Calculations with PBEsol in the unnamed plane-wave code are carried out at several values of the pressure until the volume per atom of MoS2 (P6_3/mmc) lies within 0.03 Å³ of 16.16 Å³. The available runs are limited to the settings -2, -1, 0, 0.3, 0.7, 1.5, 3, 5, 7.5 and 10 GPa.

The first calculation, at 5 GPa, yields 15.43 Å³. Given that pressure lowers the volume per atom, a value that is too low points towards 1.5 GPa. The run at that setting gives 16.01 Å³.

A straight line through the last two runs reaches the target at about 0.59 GPa. The nearest available setting, 0.7 GPa, gives 16.18 Å³. That result lies within the tolerance, and the search is complete.

The following table gives every run, in the sequence in which it was performed.

| pressure (GPa) | volume per atom (Å³) |
|---|---|
| 5 | 15.43 |
| 1.5 | 16.01 |
| 0.7 | 16.18 |